For PbSe (rock salt), we look for the shear strain ε_xy that gives an energy above the undeformed crystal of 0.5 meV/atom (within 0.1 meV/atom). Calculations with PBE in the unnamed code will tell us. Keep in mind that we cannot pick any setting we like. Runs exist for +0.29, +0.57, +0.86, +1.14, +1.43, +1.71 and +2 % and nothing else.

The first run is at +1.43 %. It gives 1.3 meV/atom. Physics tells us that the energy rises as the crystal is deformed further. The value is too high, so we step to +0.57 %. The result is 0.2 meV/atom. Now the target is bracketed. It falls between the values at +0.57 % and +1.43 %. We run at +1.14 %, in between. The result is 0.8 meV/atom. We have the target trapped between +0.57 % and +1.14 %. The next run goes in the middle ground, at +0.86 %. It returns 0.5 meV/atom. That is within the tolerance, so the search ends.